Calculations with PET-OMAD-S in UPET 0.3.1 were used to find the strain along [001] under uniaxial stress giving Zn2Al5Cu3 (Cm) a uniaxial stress of −2.2 GPa, within 0.2 GPa. The set of settings was fixed in advance at -2.4, -1.2, +1.2 and +2.4 %, so runs could be made at these values only.

The first run, at +2.4 %, gave 1.6 GPa. Because more stretching needs more tensile stress and the value so far was too high, the setting +1.2 % was tried next. It gave 0.8 GPa.

A linear estimate from the last two runs put the target at about −3.3 %. The run was made at −2.4 %, the nearest available, and gave −2.1 GPa. With this the target was reached within the tolerance. The search took three runs in total.